For BN (zinc blende), the strain along [110] under uniaxial stress giving a transverse strain of -0.11 % within 0.03 % is located with r2SCAN calculations in the unnamed plane-wave code. Only -2.4, -1.2, +1.2 and +2.4 % are supported as settings for new runs.

A first run is made at -2.4 %, giving 0.25 %. It is known that a crystal that is stretched in one direction usually shrinks across it. With the current value too high, -1.2 % was therefore chosen next, and 0.12 % was obtained. The linear estimate based on the last two runs is +0.9 %. Taking the nearest available setting, +1.2 %, yields -0.12 %. With this, -0.11 % is matched within the tolerance after three runs, and the search is closed.